# CdPbSeS (R3m): setting the band gap by biaxial strain in the (0001) plane

At which biaxial strain in the (0001) plane does the band gap of CdPbSeS (R3m) reach 0.83 eV, within 0.01 eV? We answer this with rev-vdW-DF2 calculations in Quantum ESPRESSO 7.5. Settings available for runs: -1.5, 0, +1.5 and +3 %. Intermediate values are not covered.

We start at 0 % and obtain 0.72 eV. The value is too low. With a single point the direction is unclear, so we try -1.5 %, which gives 0.62 eV.

A linear estimate from the last two points puts the target near +1.7 %. We run at +1.5 %, the closest setting, and get 0.80 eV. The direction was right, the step too short. At +3 %, further on, the result is 0.83 eV. With this result inside the tolerance, the search is complete.